# Finding the strain along [11-20] under uniaxial stress that gives AuSn (NiAs type) a chosen transverse strain

Here we search for the strain along [11-20] under uniaxial stress that brings the transverse strain of AuSn (NiAs type) to -0.9 %, to within 0.1 %. Each trial is a calculation with PBEsol in VASP 6.6.1. Only -2, -1, +1 and +2 % are available as settings for the runs, and any answer must be chosen from among them.

We begin with a first run at -1 %, which gives 0.5 %.

Because the current value is too high, we need to push it the other way. Here a basic physical fact helps: a crystal that is stretched in one direction usually shrinks across it. Following it, we choose +2 % and obtain -0.9 %. That result is close enough to the target, -0.9 %, and the search ends after two runs.